**Finding the strain along [11-20] under uniaxial stress that sets the uniaxial stress of SiSn (P-3m1)**

The task is to find the strain along [11-20] under uniaxial stress at which SiSn (P-3m1) has a uniaxial stress of 1.27 GPa, within 0.10 GPa. Each trial is a GFN1-xTB calculation in tblite. It should be borne in mind that the computations are limited to -2, -1, +1 and +2 %.

At +1 % the calculation gives 0.60 GPa.

It is known that more stretching needs more tensile stress. With the present result too low, that points us towards +2 %, and the calculation there gives 1.23 GPa. This lies within the tolerance, so we are finished after two runs.